## In-plane stress of NiAs2 (Pnnm) as a function of biaxial strain in the (001) plane

The question addressed here is which biaxial strain in the (001) plane gives NiAs2 (Pnnm) an in-plane stress of 2.085 GPa, with a tolerance of 0.200 GPa. The answer is obtained from PBEsol calculations in VASP 6.6.1. Runs can be carried out at -1.6, -0.8, +0.8 and +1.6 % only.

The search begins at -1.6 %, where the result is -3.476 GPa.

With the value too low, the relation that more stretching needs more tensile stress determines the side on which to continue. The run at +0.8 % returns 1.528 GPa.

The direction of the last step was correct, though the target was not yet reached. A run at +1.6 %, further along, yields 2.768 GPa.

The target of 2.085 GPa lies between the results for +0.8 % and +1.6 %, which are neighbouring settings, but neither result is within the tolerance. The closer of the two is +0.8 %, with 1.528 GPa. Linear interpolation between the two results places the target at about +1.16 %.

The table below lists each of the runs described above in the sequence in which they were carried out.

```
strain (%)  in-plane stress (GPa)
-1.6                       -3.476
0.8                         1.528
1.6                         2.768
```